**Which of the crystals that contain niobium has the shear modulus we want?**

Our task is to find, among 13 crystals that contain niobium, a crystal whose shear modulus is 105 GPa, within 4 GPa. We use PET-OMat-S in UPET 0.3.1 and calculate one candidate after another.

Here is the volume per atom for each candidate, as found in earlier calculations:

| candidate | structure | volume per atom (Å³) |
|---|---|---|
| Nb3W5 | R32 | 17.268 |
| ZrHfNbN3 | Imm2 | 11.616 |
| TiTa4NbC4 | C2/m | 12.749 |
| Ta2NbV3N6 | P-6 | 10.627 |
| NbMoSi2Ge2 | F222 | 15.100 |
| NbNi2PtSi4 | Pm | 14.398 |
| Nb3CrN4 | Imm2 | 10.447 |
| NbCo2Ni | Pmm2 | 12.547 |
| Ta4NbWCN5 | Pm | 11.564 |
| NbSiP | P4/nmm | 15.338 |
| TaNb2C3 | P-3m1 | 11.368 |
| Nb3CrC2 | Cm | 13.264 |
| Ti3Nb3SiGe2 | P-62m | 16.403 |

Earlier results for crystals that contain niobium show that those with a larger volume per atom mostly have a lower shear modulus. We use this to guide our choice.

We begin with Ti3Nb3SiGe2, and the result is 85 GPa. To bring the value up, we go to a crystal with a smaller volume per atom: NbSiP, at 15.338 Å³. This gives 109 GPa. We have found our crystal, so the search is finished.